Adjusting pressure to obtain a given mean nearest-neighbour distance for B6P (R-3m)

The question taken up next concerns B6P (R-3m): which pressure gives it a mean nearest-neighbour distance of 1.7369 Å, to within 0.0020 Å? It is settled by calculations with LDA in VASP. Calculations are available at 0, 5, 10 and 15 GPa and at no other settings.

The search opens with a run at 0 GPa, which gives 1.7520 Å.

With the current result too high, the next step follows from the fact that pressure usually brings the atoms closer together. That step is 10 GPa, and its value is 1.7253 Å.

Drawing a straight line through the two latest points, one expects the target at roughly 5.7 GPa. At 5 GPa, the nearest setting available, the calculation gives 1.7381 Å.

The target of 1.7369 Å is thereby met within the tolerance, after three runs in all.